Choosing the biaxial strain in the (001) plane that gives NaMgAs (P4/nmm) a target in-plane stress

Let us find the biaxial strain in the (001) plane at which NaMgAs (P4/nmm) reaches an in-plane stress of -1.806 GPa, to within 0.200 GPa. We try settings one at a time, calculating each with CP2K 2026.2 at the LDA level. Only the settings -2, -1, +1 and +2 % are open to us, so we work with these.

At +1 %, the first calculation gives 0.746 GPa. The current value is too high, and more stretching needs more tensile stress. Both together point to -1 % as the next setting. Running it gives -0.835 GPa. A straight line through the last two runs reaches the target at about -2.2 %. The nearest available setting is -2 %, and it gives -1.754 GPa. The result falls within the tolerance, so the search is finished after three runs.